Using Quantum ESPRESSO at the PBEsol level, we search for the share of S replaced by Se at which K2S (antifluorite) attains a band gap of 2.327 eV, to within 0.010 eV. Runs are available exclusively at 0, 25, 50, 75 and 100 %, and no intermediate settings were examined.

At 50 %, the first run returns 2.223 eV. With the result too low and only one point available, the trend cannot be inferred, so we also calculate at 25 %, obtaining 2.296 eV. The last step moved in the right direction but not far enough, so the next run is at 0 %, further along. It gives 2.370 eV. No admissible setting is found: 0 % and 25 % are neighbouring settings whose results bracket 2.327 eV, but neither lies within the tolerance. The nearest result, 2.296 eV, is obtained with 25 %, and a straight line between the two results reaches the target at about 15 %.

The runs described above are listed below in the order in which they were carried out.

| share replaced (%) | band gap (eV) |
|---|---|
| 50 | 2.223 |
| 25 | 2.296 |
| 0 | 2.370 |